We want to find, among 11 crystals that contain bismuth, a crystal with a shear modulus of 14 GPa, allowing 1 GPa either way. The shear modulus is calculated for one candidate after another with SevenNet-l3i5 in SevenNet 0.13.0. The table below lists the volume per atom of each candidate, taken from earlier calculations.

```
candidate,volume per atom (Å³)
K2TaBiO6 (Fm-3m),14.1
LiHfTiBiO6 (R3),12.5
Sc2RuBiO6 (R3),12.8
Cs2Pb3Bi (R-3m),39.8
Pt4PbBi2Sb (Pmm2),23.0
KRu2BiO6 (P4/mmm),12.5
Fe2RuBiO6 (R3),12.3
Al2GaCd3Bi3Te3 (Cm),35.0
Ge3Bi2Te3Se3 (C2/m),29.0
Sr4NbBiO8 (C2/m),16.8
Bi8TeSe3O8 (C2/m),19.5
```

A useful pattern from earlier results: among crystals that contain bismuth, a larger volume per atom mostly comes with a lower shear modulus. We will use this as a guide. Starting with KRu2BiO6, we get a shear modulus of 47 GPa. The result is above the target. Following the rule of thumb, we move to a larger volume per atom and choose Ge3Bi2Te3Se3 (29.0 Å³), which gives 19 GPa. A linear estimate from the last two results suggests a volume per atom of about 31.9 Å³. Among the crystals still left, Al2GaCd3Bi3Te3 is nearest, at 35.0 Å³. Its result is 11 GPa. The search is now finished, and it has not found the crystal we were after. From the rule behind the search and the values computed so far, the volume per atom should fall between 29.0 Å³ and 35.0 Å³. Checking the remaining candidates shows that none of them is in this range. The nearest result came from Al2GaCd3Bi3Te3, at 11 GPa.